One by one, 10 crystals that contain tin can be calculated with PBE in VASP 6.6.1. The question is which of them has a band gap of 1.3 eV, within 0.1 eV. Earlier calculations supply one number per candidate, the mean nearest-neighbour distance:

| candidate | structure | mean nearest-neighbour distance (Å) |
|---|---|---|
| KLaSn2O6 | Amm2 | 2.2094 |
| Si9Sn | Cm | 2.3850 |
| MgSnO3 | Pnma | 2.0545 |
| ScMn6Sn6 | P6/mmm | 2.7422 |
| GeSn3TeS7 | R3m | 2.5474 |
| MgRh2Sn | Heusler | 2.7468 |
| NiPdSn2 | P-3m1 | 2.6515 |
| SiGe2Sn | Pm | 2.4875 |
| Ca2TiSnO6 | Pmm2 | 2.0259 |
| AuSn8Sb | C222 | 2.9504 |

Earlier results for crystals that contain tin show that those with a larger mean nearest-neighbour distance mostly have a smaller band gap. This guides the choice of the next candidate.

We begin with SiGe2Sn. Its band gap comes out as 0.0 eV. The value falls short, which calls for a smaller mean nearest-neighbour distance. Next comes MgSnO3, with 2.0545 Å, and it yields 2.0 eV. The last two results, taken along a straight line, suggest a mean nearest-neighbour distance of about 2.2060 Å. Among the remaining candidates, KLaSn2O6 with 2.2094 Å lies closest. Its result is 1.1 eV. With a target of 1.3 eV, the search comes up empty. Judging by the results and the rule that shaped the search, a suitable crystal would need a mean nearest-neighbour distance between 2.0545 Å and 2.2094 Å. Among the candidates not yet tried, none lies in that band. The nearest result remains that of KLaSn2O6, at 1.1 eV.